Finding the pressure that gives TaN (WC type) the lattice parameter a we want

We run VASP with r2SCAN on TaN (WC type) and change the pressure until the lattice parameter a lands on 2.9328 Å, within 0.0020 Å. The settings we can actually compute are 0, 3, 6 and 12 GPa, and that is the full list.

We begin with 6 GPa, which gives 2.9238 Å. Right now we are too low. Here the physics helps: pressure usually shortens the lattice parameters. That points us to 0 GPa, which gives 2.9405 Å. Fitting a straight line to the last two results, we land at roughly 2.8 GPa. The closest setting is 3 GPa, and there we get 2.9320 Å. That falls inside the tolerance around the target, and we are done after three runs.

The table below lists every run from above, in the order we ran them.

```
pressure (GPa)   a (Å)
6               2.9238
0               2.9405
3               2.9320
```